We seek the pressure at which MgB2 (P6/mmm) attains a density of 2.797 g/cm³, within 0.008 g/cm³, using PW91 calculations in VASP 6.6.1. Calculations are, however, available only at 0, 3, 6 and 9 GPa, so the answer must be drawn from these settings alone.

A first calculation at 0 GPa produces 2.648 g/cm³.

It is known that pressure raises the density. As the result obtained so far is too low, the search moves accordingly to 6 GPa, where the value is 2.752 g/cm³.

Taking the last two results to lie on a straight line gives an estimate of about 8.6 GPa, and the run is made at the nearest available setting, 9 GPa. It gives 2.801 g/cm³.

As this is within the tolerance of the target, the search is complete, having required three runs in all.